## Biaxial strain in the (0001) plane needed for a given strain normal to the plane in SiO2 (P3_121)

Which biaxial strain in the (0001) plane gives SiO2 (P3_121) a strain normal to the plane of 0.214 %, within 0.040 %? Runs with PBEsol in VASP 6.6.1 settle it. Calculations can be done at -2.4, -1.2, +1.2 and +2.4 % and at no other setting.

First run: +2.4 %, result −0.318 %. +1.2 % comes next, because a crystal that is stretched in a plane usually gets thinner across it and the value so far is too low. It gives −0.145 %.

A straight line through the last two runs reaches the target at about −1.3 %. The nearest available setting is −1.2 %, which gives 0.211 %. Close enough to the target. Search finished after three runs.